The share of In replaced by Ga at which ScInN2 (P3m1) reaches a desired lattice parameter c

We look for the share of In replaced by Ga that brings the lattice parameter c of ScInN2 (P3m1) to 5.349 Å, within 0.010 Å, using PBE calculations in the unnamed code. We can compute the crystal only at 0, 33.3, 66.7 and 100 %.

We start at 0 % and obtain 5.552 Å.

The search starts at an extreme setting, and the value there is too high. That leaves only one direction to go. Setting 66.7 % comes next and yields 5.354 Å.

That is within the tolerance, so the search stops here.